At which strain along [001] under uniaxial stress does the transverse strain of ZrGeTe (P4/nmm) reach -0.717 %, within 0.070 %? LDA calculations in the unnamed code answer this. Only -2.4, -1.2, +1.2 and +2.4 % are available as settings for the runs.

The first run, at +1.2 %, gives -0.364 %. So far the result is too high, and a crystal that is stretched in one direction usually shrinks across it. The search therefore moves to +2.4 % and obtains -0.727 %. The result is close enough to -0.717 %, and the search ends here. For exactly -0.717 %, interpolation between the runs suggests about +2.37 %.